The search seeks, among 11 films that contain tantalum, one with a surface energy of 2.43 J/m² to within 0.08 J/m², calculating each candidate in turn with r2SCAN in the unnamed code. Earlier calculations give the following mean nearest-neighbour distances for the candidates.

```json
[
  {"candidate": "Ta8Pd(100)", "crystal structure": "I4/mmm", "film": "4.8 Å", "mean nearest-neighbour distance (Å)": 2.710},
  {"candidate": "Ta4W(100)", "crystal structure": "I4/m", "film": "3.6 Å", "mean nearest-neighbour distance (Å)": 2.655},
  {"candidate": "TaV2MoC4(010)", "crystal structure": "C2/m", "film": "4.5 Å", "mean nearest-neighbour distance (Å)": 2.053},
  {"candidate": "YTaO4(100)", "crystal structure": "P2_1", "film": "10.2 Å", "mean nearest-neighbour distance (Å)": 1.999},
  {"candidate": "TaNbAl6(010)", "crystal structure": "C2/m", "film": "5.7 Å", "mean nearest-neighbour distance (Å)": 2.697},
  {"candidate": "TaW2Si6(100)", "crystal structure": "C2/m", "film": "15.8 Å", "mean nearest-neighbour distance (Å)": 2.575},
  {"candidate": "TaVO5(010)", "crystal structure": "P2_1/m", "film": "3.7 Å", "mean nearest-neighbour distance (Å)": 1.749},
  {"candidate": "TaNbC2(11-20)", "crystal structure": "P-6m2", "film": "5.5 Å", "mean nearest-neighbour distance (Å)": 2.077},
  {"candidate": "LuTaO4(010)", "crystal structure": "Pc", "film": "10.1 Å", "mean nearest-neighbour distance (Å)": 1.968},
  {"candidate": "Ta2C(001)", "crystal structure": "Fd-3m", "film": "8.8 Å", "mean nearest-neighbour distance (Å)": 2.149},
  {"candidate": "Ta6Al7(10-11)", "crystal structure": "R-3m", "film": "4.4 Å", "mean nearest-neighbour distance (Å)": 2.594}
]
```

Among films that contain tantalum, a larger mean nearest-neighbour distance has mostly gone with a higher surface energy in earlier results. The choice of candidates follows this rule. The first candidate, TaNbC2(11-20), gives a surface energy of 2.25 J/m². To raise the result, Ta2C(001), with a larger mean nearest-neighbour distance of 2.149 Å, is calculated next: 2.44 J/m². This crystal meets the criterion, and the search concludes after two runs.